**ZnCu (CsCl type): adjusting pressure to reach a wanted density**

At what pressure does the density of ZnCu (CsCl type) come to 8.776 g/cm³, within 0.050 g/cm³? Calculations with PBEsol in GPAW 26.7.0 will settle this. We should keep in mind that runs can only be made at the following settings: 0, 4, 8 and 12 GPa.

The first run, at 4 GPa, gives 8.889 g/cm³.
The value so far is too high. Since pressure raises the density, the next setting should lie on the side this indicates, and so we take 0 GPa, which gives 8.648 g/cm³.
Here the search ends without a match. The settings 0 GPa and 4 GPa are neighbours, and the target of 8.776 g/cm³ falls between their results, but neither result lies within the tolerance. The closer of the two is 4 GPa, at 8.889 g/cm³. A straight line between the two results would reach the target at about 2.1 GPa.